This search concerns Ni5PtSi4Ge2 (Pm) and its volume per atom. The target is 12.854 Å³, with a tolerance of 0.020 Å³. The setting to vary is the biaxial strain in the (010) plane, and the runs use MACE-MPA-0 in MACE. The only settings that can be computed are -1.5, 0, +1.5 and +3 %.

We begin with a run at 0 %. This gives 12.634 Å³.
The last value was too low. It is known that stretching a crystal usually gives it more volume. We therefore try +1.5 %. With this setting the result is 12.740 Å³.
A linear estimate from the last two runs puts the target near +3.1 %. The closest setting that can be used is +3 %. The run there gives 12.843 Å³.
The result lies within the tolerance. The search took three runs in total.